## Screening crystals of space group P3m1 by minimum optical phonon frequency

To find a minimum optical phonon frequency of 39 cm⁻¹, within 4 cm⁻¹, among 12 crystals of space group P3m1, we evaluate the candidates one at a time with PET-MAD-S 1.6 in UPET 0.3.1.

Earlier calculations supply the bulk modulus for all candidates, and the table below lists them.

| candidate | bulk modulus (GPa) |
|---|---|
| TaAlCN | 202.84 |
| SiSn2C5 | 154.71 |
| Si6Ge9Sn | 71.19 |
| BaSrHgAs2 | 39.52 |
| Al4Sb2AsP | 60.91 |
| Si4Ge7Sn | 68.42 |
| CdSiAs2 | 58.39 |
| Ti2AlRu | 124.82 |
| Si7Ge2Sn7 | 57.82 |
| TaVGe | 166.21 |
| NbSi3Ge2C2 | 119.21 |
| AlGa3In2P6 | 73.84 |

For crystals of space group P3m1, earlier results link a higher bulk modulus to a higher minimum optical phonon frequency in most cases, and the search relies on this link.

For the first candidate, NbSi3Ge2C2, the calculation gives 59 cm⁻¹. Since the value is too high, the search moves to AlGa3In2P6, whose bulk modulus is lower at 73.84 GPa. Its result is 40 cm⁻¹. The search therefore ends with this crystal, after two runs.